The question is at which share of Ta replaced by Nb the mean nearest-neighbour distance of NaLiTa2O6 (R3) reaches 1.9918 Å, within 0.0020 Å. I answered it with calculations using PBEsol in VASP 6.6.1. Settings other than 0, 25, 50, 75 and 100 % could not be run, so only those values are covered.

The first run, at 50 %, gives 1.9745 Å. Since the value is too low and a single point gives no direction, I tried 100 % next, which gives 1.9574 Å. Since the result got worse, the next try is on the opposite side, at 25 %, with 1.9833 Å. Based on a straight line through the previous two runs, about 0 % should do it. Running at 0 %, the nearest option, gives 1.9917 Å. That is within tolerance of the target, so the search stops here.